For Si3GeSnC3 (Pm) we seek the pressure that brings its mean nearest-neighbour distance to 1.933 Å, allowing a tolerance of 0.002 Å. The calculations are run with LDA in VASP. We are restricted to the settings 0, 2.5, 5, 7.5 and 10 GPa, since runs are possible at these and at no others.

The opening run is made at 0 GPa, and it returns 1.967 Å. It is known that pressure usually brings the atoms closer together. With the present result too high, that points us towards 2.5 GPa, and the calculation there gives 1.958 Å. The straight line through the last pair of points crosses the target at about 9.4 GPa, so the next run is at 10 GPa, the nearest setting. It yields 1.934 Å. We are within the tolerance, so the search is complete.